**Determination of the biaxial strain in the (0001) plane that yields a prescribed density in Mo4Se5S3 (P3m1)**

A sequence of runs with MACE-MPA-0+D3(BJ) in MACE is carried out to identify the biaxial strain in the (0001) plane at which the density of Mo4Se5S3 (P3m1) equals 6.12 g/cm³ within 0.01 g/cm³. The settings considered here are restricted to -1.6, -0.8, 0, +0.8 and +1.6 %.

A first calculation at 0 % gives 6.27 g/cm³. It is known that stretching a crystal usually lowers its density. With the current value too high, the calculation was therefore repeated at +0.8 %, which yielded 6.19 g/cm³. A straight line through the last two runs reaches the target at about +1.50 %. The nearest available setting, +1.6 %, gives 6.12 g/cm³. The result is therefore sufficiently close to the target of 6.12 g/cm³, and no further runs were needed.

The following table gathers every run reported here, in order of execution.

```
strain (%)  density (g/cm³)
0                      6.27
0.8                    6.19
1.6                    6.12
```